We look for a Young's modulus of 63 GPa, within 9 GPa, among 12 crystals that contain oxygen. Each candidate is calculated separately. The method is PBEsol, the unnamed program.

We already have the formation energy for all candidates from earlier calculations. They are listed below.

```
candidate    structure  formation energy (eV/atom)
Au4SO            P-43m                      0.0270
SrCaTi2O6        Fm-3m                     -3.2186
Li3InCo2O6        C2/m                     -1.5648
ScTaPb2O6         Amm2                     -2.4088
Nb5SbO6         I4/mmm                     -1.8138
WPbO4           I4_1/a                     -1.9450
Ba2TlRuO6        Fm-3m                     -1.7393
BaZnSO            Cmcm                     -1.8697
ZrTi5O6          P-62m                     -2.7029
TaNbGa2O8        I-42d                     -2.3842
Zn2AlAgS2O2       Fmm2                     -1.1527
BaNaTi2O6       P4/mmm                     -2.7490
```

For crystals that contain oxygen, earlier results link formation energy and Young's modulus. Where the formation energy is higher, the Young's modulus is mostly lower. This helps us pick candidates.

First we calculate Nb5SbO6. Its Young's modulus is 268 GPa. The result is too high. A crystal with a higher formation energy should help. We choose Au4SO, at 0.0270 eV/atom, and get 9 GPa. This lies below the target. So we move to a lower formation energy. Li3InCo2O6 has -1.5648 eV/atom and gives 149 GPa. The value is above the target. Next comes Zn2AlAgS2O2, whose formation energy is higher at -1.1527 eV/atom. The result is 68 GPa. With this crystal the search is complete.